At which pressure does the lattice parameter c of CdCu2SnSe4 (I-42m) reach 11.30 Å, to within 0.01 Å? We answer this with PBEsol calculations in GPAW. Keep in mind that runs can be done only at 0, 1, 2 and 4 GPa.

Starting at 0 GPa, we get 11.41 Å.

The value so far is too high. Since pressure usually shortens the lattice parameters, the next run uses 1 GPa, which gives 11.34 Å.

A straight line through the last two runs reaches the target at about 1.6 GPa. The nearest available setting is 2 GPa, which gives 11.28 Å.

No setting meets the target of 11.30 Å. The neighbouring settings 1 GPa and 2 GPa give results on either side of it, but neither falls within the tolerance. The closer one is 2 GPa, with 11.28 Å. A straight line between the two results reaches the target at about 1.7 GPa.